### On the pressure needed for a given shortest interatomic distance in CuI (zinc blende)

Which pressure gives CuI (zinc blende) a shortest interatomic distance of 2.176 Å, within 0.020 Å, is determined here by calculations with r2SCAN in the unnamed code. Runs could be performed at -2, -1, 0, 3, 7, 15, 30, 50, 75 and 100 GPa and at no other settings.

The search begins at 0 GPa, which gives 2.608 Å. Here the value was too high, and pressure usually brings the atoms closer together. The next setting chosen on that basis was 30 GPa, giving 2.352 Å. The last two runs, joined by a straight line, point to about 50.6 GPa. The closest available setting, 50 GPa, gives 2.278 Å. On a straight line through the two latest results, the target falls at about 77.6 GPa, and the run at 75 GPa, the nearest available setting, gives 2.214 Å. Drawing a straight line through the last two results puts the target near 89.8 GPa, so the next run is at 100 GPa, the closest setting available. It gives 2.167 Å. The result falls within the tolerance, which concluded the search.

In the table that follows, the runs discussed above are given in chronological order.

```
pressure (GPa)  shortest distance (Å)
0                               2.608
30                              2.352
50                              2.278
75                              2.214
100                             2.167
```